To find a crystal with a change in volume per atom of 2.9 %, within 0.2 %, candidates from a set of 10 sulfur-doped crystals are calculated one by one. The calculations use r2SCAN+rVV10 in the unnamed code.

The table below lists the distance to the site's neighbours of each candidate, taken from earlier calculations.

```json
[
  {"candidate": "Mg2VO3", "crystal structure": "Immm", "defect": "S-doped, cell of 36 atoms", "mean distance to neighbours (Å)": 2.299},
  {"candidate": "InSe", "crystal structure": "R3m", "defect": "S-doped, cell of 28 atoms", "mean distance to neighbours (Å)": 2.537},
  {"candidate": "Cd2Si2As3P", "crystal structure": "C2", "defect": "S-doped, cell of 32 atoms", "mean distance to neighbours (Å)": 2.500},
  {"candidate": "Ti2O", "crystal structure": "CdI2 type", "defect": "S-doped, cell of 27 atoms", "mean distance to neighbours (Å)": 2.267},
  {"candidate": "SrHBr", "crystal structure": "P4/nmm", "defect": "S-doped, cell of 48 atoms", "mean distance to neighbours (Å)": 3.094},
  {"candidate": "Si3N4", "crystal structure": "P6_3/m", "defect": "S-doped, cell of 42 atoms", "mean distance to neighbours (Å)": 2.164},
  {"candidate": "GeBi4Te7", "crystal structure": "P-3m1", "defect": "S-doped, cell of 36 atoms", "mean distance to neighbours (Å)": 2.761},
  {"candidate": "Si2Ge3SnN8", "crystal structure": "Pm", "defect": "S-doped, cell of 28 atoms", "mean distance to neighbours (Å)": 2.283},
  {"candidate": "BaGeB2O6", "crystal structure": "R-3", "defect": "S-doped, cell of 40 atoms", "mean distance to neighbours (Å)": 1.820},
  {"candidate": "BN", "crystal structure": "wurtzite", "defect": "S-doped, cell of 72 atoms", "mean distance to neighbours (Å)": 1.785}
]
```

Within sulfur-doped crystals, previous results show an opposite trend between the two properties: as the distance to the site's neighbours increases, the change in volume per atom mostly decreases. The next candidate is chosen with this in mind.

The search begins with S-doped BaGeB2O6, which gives 3.2 %. To bring the result down, the search picks a crystal with a larger distance to the site's neighbours: S-doped Si3N4 (2.164 Å). It gives 2.8 %. With this result the search is complete. It took two runs in total.